The volume per atom of AlIn2N3 (P3m1) should come to 13.95 Å³ (tolerance 0.01 Å³). The strain along [0001] under uniaxial stress is varied, and each setting is calculated with r2SCAN in VASP 6.6.1. We can set up runs at 0, +0.5, +1 and +1.5 % and at no other setting.

Beginning with 0 %, the value comes out at 13.84 Å³. So far the value is too low. Known from physics: stretching a crystal usually gives it more volume. Next run uses +1 % and gives 13.91 Å³. A straight line through the last two runs reaches the target at about +1.57 %. The nearest available setting is +1.5 %, which gives 13.95 Å³. Target reached, and the search ends after three runs.